The task is to find, among 12 crystals that contain europium, one whose maximum atomic spin moment is 6.54 μB within 0.01 μB. Calculations use PBEsol in VASP, one crystal at a time. For each candidate, the mean nearest-neighbour distance from earlier calculations is as follows.

```
candidate           mean nearest-neighbour distance (Å)
EuAgSb (P6_3/mmc)                                 2.933
EuCd2SbP (P3m1)                                   2.790
EuPt3 (Fm-3m)                                     2.847
SrEuTi2O6 (P4/mmm)                                2.100
EuGeN2 (P3m1)                                     1.988
EuAl3Ga (I-4m2)                                   2.708
EuH2 (rutile)                                     2.272
YbEuMg4Bi4 (C2/m)                                 2.976
KEuZn5Pd5 (Cmm2)                                  2.648
SrEuSi3Ge (Imm2)                                  2.601
EuCoGe3 (I4mm)                                    2.435
EuZnSn (Immm)                                     2.820
```

Among crystals that contain europium, a larger mean nearest-neighbour distance has mostly gone with a larger maximum atomic spin moment in earlier results, and the choice follows this.

First: SrEuSi3Ge, with a maximum atomic spin moment of 6.49 μB.

That is too low, so a crystal with a larger mean nearest-neighbour distance is next: EuCd2SbP, at 2.790 Å. It gives 6.58 μB.

Joining the last two results by a straight line points to a mean nearest-neighbour distance of about 2.706 Å. Among the rest, EuAl3Ga, at 2.708 Å, is closest. Its result is 6.54 μB.

With this result the search is complete: this crystal meets 6.54 μB.